## Value of biaxial strain in the (0001) plane giving a required volume per atom for MgZn3O4 (P3m1)

For MgZn3O4 (P3m1), the biaxial strain in the (0001) plane is varied until the volume per atom is 11.73 Å³ within 0.02 Å³. All runs use PBEsol in VASP. The settings open to calculation are -2, -1, 0, +1 and +2 %, and no others.

Starting at 0 % gives 11.86 Å³. The value so far is too high. Since stretching a crystal usually gives it more volume, the next run uses -1 %, which gives 11.74 Å³. This meets the target within the tolerance. The search ends after two runs.